The share of Se replaced by S is adjusted until the mean nearest-neighbour distance of SnBi2Se3 (Immm) lies within 0.0100 Å of 3.0298 Å. Each run uses PBE as implemented in CP2K 2026.2. Runs could be carried out at 0, 33.3, 66.7 and 100 % and at no other setting.

A first calculation is made at 66.7 %. It yields 2.9635 Å. The first value falls below the target. A second run at 100 % is needed to find the direction, and it gives 2.9486 Å. The change led away from the target. Reversing direction, the next run is at 33.3 %. It gives 3.0069 Å. A linear estimate from the last two results points to about 7 %. The run at 0 %, the closest available setting, gives 3.0694 Å. Between the neighbouring settings 0 % and 33.3 %, the result passes the target of 3.0298 Å. Neither of the two results is close enough to count. The closest is the one for 33.3 %, at 3.0069 Å. The target would be reached at about 21 % if the result varied linearly between them.

The runs described above are summarised below in chronological order.

```
share replaced (%)  mean nearest-neighbour distance (Å)
66.7                                             2.9635
100                                              2.9486
33.3                                             3.0069
0                                                3.0694
```